The question is which strain along [1-100] under uniaxial stress brings the density of ZrTaCN (P3m1) to 10.43 g/cm³, within 0.01 g/cm³. Calculations with PBEsol in the unnamed plane-wave code answer it. The available settings are -2.4, -1.2, 0, +1.2 and +2.4 %. No others can be run.

Run one is at 0 %. It gives 10.58 g/cm³.

The value so far is too high. It is known that stretching a crystal usually lowers its density. This points to +1.2 %. The run there gave 10.50 g/cm³.

A straight line through the last two runs reaches the target near +2.3 %. The nearest available setting is +2.4 %. It gives 10.43 g/cm³.

This meets the target of 10.43 g/cm³ within the tolerance. The search stops after three runs.